A worked example: biaxial strain in the (001) plane and the volume per atom of AlCuAgPt (Pmmm)

For AlCuAgPt (Pmmm), we look for the biaxial strain in the (001) plane that gives a volume per atom of 14.964 Å³ (within 0.020 Å³). Calculations with PBE in CP2K will tell us. Our choice is limited to -1, 0, +1 and +2 %. Any other setting is outside what we can compute.

Our starting point is -1 %. There the value is 14.711 Å³. Physics tells us that stretching a crystal usually gives it more volume. The value is too low, so we step to +1 %. The result is 14.961 Å³. That meets the tolerance. No further runs are needed.